### Screening crystals that contain germanium by minimum direct gap

This page tracks a search among 11 crystals that contain germanium. The goal is a minimum direct gap of 0.39 eV, give or take 0.03 eV. Candidates are calculated one by one with PBEsol in GPAW. Before these calculations, all structures had been relaxed with rVV10.

The table below gives the known mean atomic mass of each candidate.

| candidate | structure | mean atomic mass (u) |
|---|---|---|
| MgZn2Ge3O6 | P3m1 | 39 |
| Ge2SeS | Pmn2_1 | 64 |
| GeSe2 | I-42d | 77 |
| PtGeSe2S2 | P2/m | 82 |
| GaGe2BiSe5 | P3m1 | 91 |
| Ge3SnTeSe3 | Pm | 88 |
| GeSnTeSe | R3m | 99 |
| Ge4TeSe2S | Pm | 76 |
| ScGeSb3S7 | P3m1 | 59 |
| Ge3SnTe2Se2 | Pm | 94 |
| GeBi4Te7 | P-3m1 | 150 |

Earlier results for crystals that contain germanium show a trend. Those with a higher mean atomic mass mostly have a smaller minimum direct gap. We use this to guide the choice.

1. For GeSe2, the first candidate, we get 1.30 eV.
2. The result is above the target. The next candidate should have a higher mean atomic mass. We take GeBi4Te7, whose mean atomic mass is 150 u, and get 0.37 eV.

This crystal matches the target within the tolerance. The search is done.